Finding the strain along [1-100] under uniaxial stress that gives LaSc3B4O12 (R32) a target volume per atom

The goal is a volume per atom of 11.31 Å³, within 0.01 Å³, for LaSc3B4O12 (R32), and the setting we vary is the strain along [1-100] under uniaxial stress. All runs use PET-OMat-S in UPET. Runs are only possible at the following settings: -3, -2, -1 and 0 %.

Starting from 0 %, the result is 11.40 Å³. Our current value is too high. Physics points the way here: stretching a crystal usually gives it more volume. Following that, we moved to −2 % and obtained 11.35 Å³. A straight line through the last two runs reaches the target at about −3.6 %. The nearest available setting is −3 %, and it gives 11.31 Å³. This meets the tolerance, and the search is finished.